This page tracks a search through 13 crystals that contain titanium for a formation energy of -1.7229 eV/atom within 0.1000 eV/atom, with each candidate calculated separately in SevenNet at the SevenNet-0 level.

The table below collects the mean nearest-neighbour distance for every candidate, taken from earlier calculations.

| candidate | structure | mean nearest-neighbour distance (Å) |
|---|---|---|
| TiTe | NiAs type | 2.80 |
| ScTi6Sn6 | P6/mmm | 2.90 |
| Ti4AlGaC2 | P-6m2 | 2.30 |
| TiAl4C4 | P-3m1 | 2.02 |
| TiNb2Co8Mo | P3m1 | 2.47 |
| HfTiPb2O6 | P4mm | 2.06 |
| TiSiO4 | P4_122 | 1.69 |
| Zr2TiN3 | I4/mmm | 2.20 |
| HfTiRuN3 | Imm2 | 2.08 |
| Ti2NO | R-3m | 2.11 |
| Ti4Ni3PtGe4 | P-43m | 2.48 |
| Mg2HfTiO6 | I4mm | 1.94 |
| Ti2WSi2 | P4/mbm | 2.51 |

Since earlier results for crystals that contain titanium show that those with a larger mean nearest-neighbour distance mostly have a higher formation energy, we let the mean nearest-neighbour distance guide which candidate comes next.

For ScTi6Sn6, the first candidate, the calculation yields -0.4642 eV/atom.

Because the result is too high, we choose Ti4Ni3PtGe4 next, whose mean nearest-neighbour distance of 2.48 Å is smaller. Its value is -0.7209 eV/atom.

The target lies below this value. The next crystal should have a smaller mean nearest-neighbour distance, and Ti2NO, at 2.11 Å, is chosen. Its result is -2.1514 eV/atom.

Drawing a straight line through the two latest results suggests a mean nearest-neighbour distance of roughly 2.22 Å. The closest remaining crystal is Zr2TiN3, at 2.20 Å, which yields -1.7041 eV/atom.

With this result the search is complete, as this crystal is the one we set out to find.